At what share of In replaced by Al does In2SbP (Cm) have a volume per atom of 28.013 Å³, within 0.300 Å³? PBE runs in VASP are used to find out. At 0, 25, 50, 75 and 100 % a run is possible, and at no other setting.

Run one: 100 %, giving 25.100 Å³.

Already at an end of the range, the first run gave a value that is too low. That leaves settings on one side only. Next is 75 %, which gives 26.572 Å³.

By a linear estimate, the target lies near 51 %. The next run uses the nearest setting, 50 %, and returns 27.988 Å³.

That is within the tolerance of the target, so the search ends.